The question: at which biaxial strain in the (0001) plane does the density of MgZnSe2 (P3m1) reach 4.24 g/cm³, within 0.01 g/cm³? We answer it with PBEsol calculations in VASP 6.6.1. The setting is limited to a fixed set. It can take -1, 0, +1 and +2 %, and nothing in between.

At +2 %, the first run gives 4.14 g/cm³. The current result is too low. We know that stretching a crystal usually lowers its density. So we move to 0 %. The result there is 4.24 g/cm³. Close enough. The search stops after two runs.